The question here is which of 10 crystals that contain selenium has a shear modulus of 26.7 GPa to within 0.8 GPa. We calculate the shear modulus candidate by candidate with r2SCAN+rVV10, using the unnamed plane-wave code. Each candidate's volume per atom is already available from earlier calculations, and we list these values here.

```
candidate           volume per atom (Å³)
ZnHgSeS (P3m1)                    23.925
Bi5AsTe3Se3 (P3m1)                31.012
CdSn2Se2S (P3m1)                  24.588
GaInCu2Se4 (I-42m)                22.800
VSnSe4 (C2/m)                     23.375
GaCuSe2 (P-4m2)                   21.500
Ge2SeS (R-3m)                     20.591
SnPb3Se4 (C2/m)                   31.044
Al4Se3S (P3m1)                    24.211
WTeSe (P6_3mc)                    22.979
```

Earlier work on crystals that contain selenium shows that their volume per atom and shear modulus mostly move in opposite directions: a larger volume per atom tends to mean a lower shear modulus. This informs our choice.

1. First in line is ZnHgSeS. Its shear modulus is 19.5 GPa.
2. This is too low, so we turn to a crystal with a smaller volume per atom: GaCuSe2, whose volume per atom is 21.500 Å³. It gives 31.4 GPa.
3. The last two results, joined by a straight line, suggest a volume per atom of about 22.458 Å³. Among the remaining crystals, GaInCu2Se4 with 22.800 Å³ is closest. Its result is 26.9 GPa.

This is within the tolerance of the target value, so this crystal is the one we were looking for, found after three runs.